### MgCdSn2O6 (R3): search over biaxial strain in the (11-20) plane for a target mean nearest-neighbour distance

Task: find the biaxial strain in the (11-20) plane at which the mean nearest-neighbour distance of MgCdSn2O6 (R3) reached 2.0811 Å, within 0.0010 Å. Calculations were run with PBE in CP2K. Runs were possible only at -2.4, -1.2, 0, +1.2 and +2.4 %.

The series began at 0 %, with a result of 2.1022 Å. The value so far was too high. Since stretching a crystal usually moves its atoms apart, the next run used -2.4 %, on the side this pointed to, and gave 2.0813 Å. The search ended here, since the result was inside the tolerance. Total: two runs.